# A crystal with the wanted linear thermal expansion coefficient at 300 K among crystals of space group Pa-3

Which of the 11 crystals of space group Pa-3 has a linear thermal expansion coefficient at 300 K of 6.4 ×10⁻⁶/K, give or take 0.2 ×10⁻⁶/K? I checked one candidate at a time with PET-OMAD-S calculations in UPET. I have listed the shear modulus for every candidate below, as known from earlier calculations.

```json
[
  {"candidate": "OsSe2", "shear modulus (GPa)": 98.5},
  {"candidate": "RuSe2", "shear modulus (GPa)": 100.9},
  {"candidate": "PtBi2", "shear modulus (GPa)": 27.4},
  {"candidate": "RuTe2", "shear modulus (GPa)": 69.9},
  {"candidate": "SnO2", "shear modulus (GPa)": 101.2},
  {"candidate": "CuS2", "shear modulus (GPa)": 29.9},
  {"candidate": "NiAs2", "shear modulus (GPa)": 53.5},
  {"candidate": "OsTe2", "shear modulus (GPa)": 81.7},
  {"candidate": "SiO2", "shear modulus (GPa)": 221.7},
  {"candidate": "FeTe2", "shear modulus (GPa)": 78.0},
  {"candidate": "OsS2", "shear modulus (GPa)": 126.0}
]
```

The guide here was a trend from earlier results for crystals of space group Pa-3, in which a higher shear modulus mostly comes with a smaller linear thermal expansion coefficient at 300 K. SiO2 came first and gave 5.1 ×10⁻⁶/K. Since the result was too low, I moved to a crystal with a lower shear modulus, OsS2 (126.0 GPa), and got 6.3 ×10⁻⁶/K. This one fits, and the search ended after two runs.